# MgZnO2 (R-3m): share of Mg replaced by Cd required for a target lattice parameter a

The share of Mg replaced by Cd is sought at which MgZnO2 (R-3m) has a lattice parameter a of 3.18 Å, within 0.01 Å, using calculations with SevenNet-l3i5 in SevenNet. Runs could be performed at 0, 25, 50, 75 and 100 % and at no other settings.

Starting at 50 %, the result is 3.14 Å. With the value too low and only one run so far, a second run at 25 % is needed. It yields 3.10 Å.

By a linear estimate from the last two runs, the target lies at about 75 %. The nearest setting, 75 %, yields 3.18 Å. This falls within the tolerance, which concludes the search.